Thickness of a film with (110) faces required for a target mean nearest-neighbour distance in ScCu (CsCl type)

For ScCu (CsCl type), the thickness of a film with (110) faces that gives a mean nearest-neighbour distance of 2.741 Å within 0.006 Å is determined with PBE, using VASP. Only the settings 4.6, 9.2, 13.8 and 18.5 Å are available for runs.

At 13.8 Å, a value of 2.720 Å is obtained in the first run.

The value lies below the target. To establish the direction, a further run is made at 18.5 Å, which gives 2.743 Å. The target of 2.741 Å is thereby met within the tolerance. No further runs are needed.